We want to find, among 10 crystals of three elements, a crystal whose band gap is 1.589 eV, allowing 0.200 eV. The band gap is calculated for one candidate after another with G0W0@PBE in VASP 6.6.1. For the structures themselves we relied on a previous relaxation with HSE06.

The table below lists the known mean atomic mass of each candidate.

| candidate | mean atomic mass (u) |
|---|---|
| ScAuO2 (R-3m) | 68.5 |
| Ga2In3P5 (I-4m2) | 63.9 |
| NaScO2 (R-3m) | 25.0 |
| MgCN2 (R-3m) | 16.1 |
| Na2CO3 (P6_3/mmc) | 17.7 |
| LiTaO3 (R3c) | 47.2 |
| NaTaO3 (R3c) | 50.4 |
| LiScO2 (R-3m) | 21.0 |
| ScAgO2 (R-3m) | 46.2 |
| Al2In3P5 (I-4m2) | 55.3 |

Earlier results for crystals of three elements show that those with a higher mean atomic mass mostly have a smaller band gap, and this guides the choice. The search begins with Al2In3P5, whose band gap turns out to be 1.821 eV. The result exceeds the target. Next comes Ga2In3P5, with a higher mean atomic mass of 63.9 u, and it gives 1.530 eV. That matches the target of 1.589 eV, so this crystal is the one sought.